MACE-MPA-0 calculations in MACE are used to find the strain along [0001] under uniaxial stress at which Mo5Si3 (P6_3/mcm) has a mean nearest-neighbour distance of 2.5196 Å, to within 0.0007 Å. The available settings are -3, -2, -1 and 0 %, and no runs can be made at other values.

Starting at 0 %, the result is 2.5214 Å.

So far the result is too high. Because stretching a crystal usually moves its atoms apart, the search moves to −2 %. The result there is 2.5153 Å.

The last two points put the target near −0.6 % on a straight line. Run at −1 %, the nearest available, gives 2.5180 Å.

The target of 2.5196 Å falls between the results of two adjacent settings, −1 % and 0 %. Both miss the tolerance, so the search stops without a match. The best available is −1 % at 2.5180 Å. A linear estimate places the target at about −0.5 %.